Choosing the shear strain between [110] and [001] for Sc8AlInN10 (P4/m) to reach a set band gap

Which shear strain between [110] and [001] gives Sc8AlInN10 (P4/m) a band gap of 0.384 eV, within 0.008 eV? To find out, we ran PBEsol calculations in VASP at several settings. The calculations are restricted to the following settings: 0, +1.5, +3 and +4.5 %.

At 0 %, the starting point, the result is 0.530 eV. Since the value from the first run is too high and that run already used the end of the range, every remaining candidate lies on one side. The next candidate, +1.5 %, gives 0.490 eV. Based on a linear estimate through the last two runs, the target should lie at about +5.5 %. At +4.5 %, the nearest available setting, the result is 0.379 eV. This lies within the tolerance, which completes the search.

For reference, every run from the preceding steps is collected here in chronological order.

| strain (%) | band gap (eV) |
|---|---|
| 0 | 0.530 |
| 1.5 | 0.490 |
| 4.5 | 0.379 |